At what biaxial strain in the (0001) plane does the mean nearest-neighbour distance of SiGe5 (P-3m1) reach 2.397 Å, within 0.002 Å? Calculations with SCAN in GPAW 26.7.0 answer this. Runs are possible only at -3, -2, -1 and 0 %.

A first calculation at 0 % gives 2.427 Å. Current value: too high. Because stretching a crystal usually moves its atoms apart, we move to -1 %. Result: 2.413 Å. By a linear estimate, the target lies at about -2.1 %. The closest available setting is -2 %, and it gives 2.398 Å. That is within the tolerance, so no further run is needed. Total: three runs.